Here we want to know what biaxial strain in the (001) plane brings the band gap of Si3GeO8 (C2/m) to 3.974 eV, within a tolerance of 0.010 eV. Each step is a calculation with PBEsol using Quantum ESPRESSO. In this tutorial, the only settings we can run are -0.5, 0, +0.5 and +1 %.

As a first run, we take +0.5 %. This gives 3.778 eV. Too low so far. One run is not enough to tell the direction, so the next calculation is at -0.5 %, giving 3.969 eV. That is within the tolerance of the target, so the search is finished.